For GeSn5C4 (R3m), the density should come to 6.991 g/cm³, within 0.030 g/cm³. Calculations with SevenNet-0 in SevenNet 0.13.0 determine the pressure needed. Calculations are available only at the following settings: 0, 2.5, 5 and 10 GPa.

The search begins at 0 GPa, with a result of 6.449 g/cm³. The value so far is too low. Since pressure raises the density, the next run moves to 5 GPa, which gives 6.729 g/cm³. Drawing a straight line through the last two results puts the target near 9.7 GPa. At the nearest setting, 10 GPa, the result is 6.993 g/cm³. This lies within the tolerance of the target, so the search ends after three runs.